Search over share of Pd replaced by Ru for Pd (fcc). Goal: density = 12.37 g/cm³ within 0.02 g/cm³. Runs: PBEsol, Quantum ESPRESSO 7.5. Runs are available only at 0, 25, 50 and 75 %.

The first calculation, at 25 %, gives 12.23 g/cm³.
Low by more than the tolerance. Second point at 0 %: 12.10 g/cm³.
A line through the last two results gives about 52 %. Nearest setting is 50 %, result 12.37 g/cm³.
The result is close enough to 12.37 g/cm³. Search ends.